# Identifying a crystal of specified elastic constant C13 among crystals of three elements

Among 9 crystals of three elements, one with an elastic constant C13 within 5.0 GPa of 202.9 GPa is sought. Calculations are performed with PET-OMat-S in UPET 0.3.1 for a single candidate at a time.

Earlier calculations provide the volume per atom for every candidate, as given in the following table.

```
candidate  structure  volume per atom (Å³)
Co6SiGe       P4/mmm                  11.0
Zr2NiAg       P4/mmm                  18.2
Ni3PdPt4        P4mm                  13.9
NdIrGe3         I4mm                  20.0
Nb2AlN      P6_3/mmc                  14.3
MnFe2Ni         P4mm                  10.8
AlGaPt          R-3m                  17.8
La6AlPb       P4/mmm                  31.9
CoPdB2         I-4m2                   9.2
```

Earlier results for crystals of three elements show that those with a larger volume per atom mostly have a lower elastic constant C13. This guides the choice of candidates.

The first calculation, for Nb2AlN, gives 160.6 GPa. The value is below the target. A smaller volume per atom is therefore sought, and CoPdB2 (9.2 Å³) is calculated next, giving 205.6 GPa. It is thus the crystal that was sought, and the search ends here.